At which strain along [11-20] under uniaxial stress the volume per atom of In2S3 (R-3c) reaches 22.28 Å³, within 0.01 Å³, is determined below by a series of r2SCAN calculations in VASP. The available runs are restricted to the settings -1, -0.5, 0, +0.5 and +1 %.

The search starts at 0 %, where the result is 22.32 Å³. As the current value is too high and stretching a crystal usually gives it more volume, the search moves to -1 %. The result there is 22.25 Å³. The last two results, joined by a straight line, reach the target at roughly -0.57 %. At -0.5 %, the nearest available setting, the result is 22.28 Å³. This meets the target within the tolerance, and the search is concluded.